# Selection of a crystal by mean nearest-neighbour distance from crystals that contain lead

Which of 10 crystals that contain lead has a mean nearest-neighbour distance of 2.893 Å within 0.060 Å is determined by SevenNet-0 calculations in SevenNet, one candidate at a time.

The candidates, with their known mean atomic mass:

| candidate | structure | mean atomic mass (u) |
|---|---|---|
| HfTiPb2O6 | P4mm | 73.7 |
| SrGe2PbO6 | P4/mmm | 53.6 |
| CdPb5Se6 | C2/m | 135.2 |
| CsNaPb2F6 | R3 | 68.4 |
| ScNbPb2O6 | Pmm2 | 64.8 |
| YPbPS | P4/mmm | 89.8 |
| RbPbI3 | cubic perovskite | 134.7 |
| NaPb2Se6I | Fm-3m | 103.8 |
| PbBi | CsCl type | 208.1 |
| CaTi2PbO6 | Imm2 | 43.9 |

Earlier results for crystals that contain lead show that those with a higher mean atomic mass mostly have a larger mean nearest-neighbour distance, which guides the choice.

The mean nearest-neighbour distance of PbBi, the first candidate, comes out as 3.466 Å.

Since the value exceeds the target, CdPb5Se6 follows, with a lower mean atomic mass (135.2 u) and a result of 2.976 Å.

A straight line through the last two results puts the target at a mean atomic mass of about 122.9 u. Of those left, RbPbI3 comes nearest (134.7 u) and gives 3.454 Å.

RbPbI3 takes the result further from the target, contrary to expectation from its mean atomic mass. Other factors matter, and the search continues. To lower the result, YPbPS is chosen for its lower mean atomic mass of 89.8 u. It gives 2.903 Å.

The target of 2.893 Å is met by YPbPS, at 2.903 Å, after four runs.